A target band gap in crystals of space group F-43m

Which of these 13 crystals of space group F-43m has a band gap of 4.005 eV, within 0.200 eV? We'll check them one by one, using HSE06 in VASP 6.6.1. Structures first, then these numbers. The structures were relaxed with PBEsol. For each candidate we already know the mean atomic mass. Here it is:

```
candidate,mean atomic mass (u)
In2SbAs,106.6
WTeS,114.5
CsRbSnBr6,90.7
TaTeS,113.5
CaZrSnPbO6,55.3
BaSrHfTiO6,54.7
ZnCr4CuSe8,69.2
CsRbGeI6,116.9
CsRbTeI6,123.0
LaTiAlGeO6,38.2
MgAl4CdO8,26.6
SrZrTiSnO6,44.1
MgTiGaIr,83.5
```

In crystals of space group F-43m, earlier results link the two the other way round. A higher mean atomic mass mostly means a smaller band gap. We let that steer the choice.

Start with TaTeS. It comes out at 0.000 eV. The value is too low, so we move to a lower mean atomic mass. We take SrZrTiSnO6 (44.1 u) and get 3.495 eV. Draw a straight line through the last two results. Target at a mean atomic mass of about 34.0 u. So we take LaTiAlGeO6, whose mean atomic mass is 38.2 u. That gives 4.077 eV. That is close enough to 4.005 eV. We are done after three runs.